# Which of the crystals with the wurtzite structure reaches a wanted minimum direct gap

Which of 8 crystals with the wurtzite structure has a minimum direct gap of 0.47 eV, within 0.10 eV? I calculate the minimum direct gap with WC in SIESTA, one candidate at a time.

Earlier calculations provide the volume per atom for each candidate, as follows.

<table>
<tr><th>candidate</th><th>volume per atom (Å³)</th></tr>
<tr><td>BP</td><td>11.821</td></tr>
<tr><td>BAs</td><td>13.836</td></tr>
<tr><td>GaN</td><td>11.548</td></tr>
<tr><td>SiC</td><td>10.492</td></tr>
<tr><td>InP</td><td>25.894</td></tr>
<tr><td>ZnO</td><td>11.892</td></tr>
<tr><td>SiGe</td><td>21.618</td></tr>
<tr><td>BN</td><td>5.951</td></tr>
</table>

For crystals with the wurtzite structure, a larger volume per atom has mostly gone with a smaller minimum direct gap in earlier results, and this guided my choice.

I start with BP, whose minimum direct gap comes out at 2.74 eV. Too high, so next comes BAs with a larger volume per atom of 13.836 Å³, giving 2.23 eV. The last two results, joined by a straight line, suggest a volume per atom of about 20.790 Å³. I take SiGe (21.618 Å³) as the nearest candidate left and get 0.42 eV. With this result, the search is complete. This is the crystal I was after.